The density of HfSnO4 (Cmmm) should come to 7.988 g/cm³, within 0.010 g/cm³. The strain along [100] under uniaxial stress that achieves this is sought with optB88-vdW in CP2K. Runs are possible only at -2.4, -1.2, 0, +1.2 and +2.4 %.

The first run, at 0 %, gives 7.924 g/cm³. So far the result is too low, and stretching a crystal usually lowers its density. That points to -1.2 %, which gives 7.992 g/cm³. Here the search ends, since the result is within the tolerance.